Computational screening of crystals of two elements by minimum direct gap

Among 12 crystals of two elements, we search for one with a minimum direct gap of 3.5 eV within 0.2 eV. Candidates are computed one by one using PBE in PySCF. The structures used here come from relaxations with r2SCAN. The table below lists the known mean atomic mass of every candidate.

```
candidate    structure  mean atomic mass (u)
BP         zinc blende                    21
BaTe         rock salt                   132
AlN           wurtzite                    20
AlP           wurtzite                    29
MgO          rock salt                    20
SiO2            P6_422                    20
ZrC        zinc blende                    52
PbS          rock salt                   120
BaO2            I4/mmm                    56
CsI3              Pnma                   128
SiGe2               Pm                    58
HgTe            P3_121                   164
```

The choice of candidates relies on a trend from earlier results for crystals of two elements: a higher mean atomic mass mostly goes with a smaller minimum direct gap.

Starting with SiO2 yields 6.6 eV. Since the value is too high, PbS is tried next, having a higher mean atomic mass of 120 u. It yields 0.3 eV. Next comes SiGe2, whose mean atomic mass of 58 u is closest to the linear estimate of 69 u. Its result is 0.6 eV. Since the value is too low, AlP is tried next, having a lower mean atomic mass of 29 u. It yields 2.4 eV. Next is BP, whose mean atomic mass of 21 u is lower. Its result is 3.4 eV. Matching the target of 3.5 eV, this crystal is the one sought, found after five runs.